Target elastic constant C11 in crystals that contain lanthanum

Among 15 crystals that contain lanthanum, the target is an elastic constant C11 of 253.6 GPa to within 9.0 GPa. Calculations use MACE-MPA-0 in MACE 0.3.16 and treat one candidate at a time.

Earlier calculations already provide the formation energy for each candidate. These values are:

| candidate | structure | formation energy (eV/atom) |
|---|---|---|
| LaScTaNbO8 | I-4 | -3.2290 |
| LaScAlGaO6 | R3 | -3.0762 |
| LaYRu6B4 | P6/mmm | -0.4292 |
| La2CoNiS6 | R-3 | -1.1520 |
| La4MnFe3Si4 | P-4m2 | -0.5761 |
| LaTiSeO2 | P4/mmm | -2.4058 |
| La3Pd3As4 | I-43d | -1.0508 |
| LaSc2AlO6 | P-3m1 | -3.2195 |
| Li3LaMn2 | P6/mmm | 0.2484 |
| LaMgSi | I4_1md | -0.4518 |
| La2P | I4/mmm | -0.9766 |
| KLaZr2O6 | Fm-3m | -3.1885 |
| LaSmCuO4 | I4mm | -2.7817 |
| La4ZrSi2O12 | R-3 | -3.3157 |
| LaLuBiAs | R3m | -1.1817 |

The search draws on a trend seen earlier for crystals that contain lanthanum: a higher formation energy mostly comes with a lower elastic constant C11.

First, La2P is calculated. Its elastic constant C11 is 100.0 GPa.

To bring the value up, LaScAlGaO6 is chosen for its lower formation energy of -3.0762 eV/atom. It yields 316.2 GPa.

From a straight line through the last two points, the target lies at a formation energy of about -2.4683 eV/atom, so LaTiSeO2, the nearest remaining candidate at -2.4058 eV/atom, is next and gives 248.1 GPa.

With this result the crystal in question is found, after three runs.